# Determination of the pressure that yields a prescribed maximum zone-centre phonon frequency without LO shift in TiPtS4 (P2/m)

The aim is a maximum zone-centre phonon frequency without LO shift of 344 cm⁻¹ for TiPtS4 (P2/m), with a tolerance of 1 cm⁻¹. The required pressure is located by a series of PBE+D3(BJ) calculations in GPAW. The settings considered here are restricted to 0, 1.5, 3 and 4.5 GPa.

Starting at 0 GPa, the calculation gives 340 cm⁻¹. The first calculation used the setting at one end of the range and gave a value below the target. The search was accordingly restricted to the remaining side, where 3 GPa yielded 356 cm⁻¹. The target lies between the results at 0 GPa and 3 GPa, so 1.5 GPa is tried next, giving 345 cm⁻¹. The result is therefore sufficiently close to the target of 344 cm⁻¹, and no further runs were needed. An exact value of 344 cm⁻¹ would correspond, by interpolation between the runs, to roughly 1.20 GPa.